The goal is a mean nearest-neighbour distance of 2.579 Å for In2SbAs (P-4m2), within 0.007 Å. We vary the share of In replaced by Al and calculate with PBEsol in Quantum ESPRESSO 7.5. Calculations are available only at 0, 25, 50, 75 and 100 %.

The search begins at 25 %, with a result of 2.598 Å.
This exceeds the target. A single run gives no direction. At 50 %, the result is 2.581 Å.
The tolerance is met, and the search ends here.